**Effective electron mass among crystals of space group Imm2**

The aim is to find, among 12 crystals of space group Imm2, one with an effective electron mass of 1.061 mₑ within 0.010 mₑ. Candidates are calculated one after the other with PBEsol in SIESTA. Values of the minimum direct gap for all candidates were available from earlier calculations and are collected below.

```
candidate	minimum direct gap (eV)
Zn2CdHg2S5	0.71
Si7Ge3	0.36
Mg2Cd3O5	0.64
Mg3ZnO4	2.73
Mg3Zn4O7	1.71
Be4CdTe4S	2.61
Ga2BAs2P	0.59
LuGaO3	3.08
Zn2Hg2SnS5	1.11
Al2InSbAs2	0.49
YNbO4	3.89
Al3SbAs2	1.06
```

Earlier results for crystals of space group Imm2 show that those with a larger minimum direct gap mostly have a larger effective electron mass. This trend guides the choice of candidates.

A first calculation for Mg3ZnO4 gives 0.298 mₑ.

Being below the target, this calls for a larger minimum direct gap. YNbO4, at 3.89 eV, gives 1.066 mₑ.

With a result inside the tolerance, this is the crystal sought, found after two runs.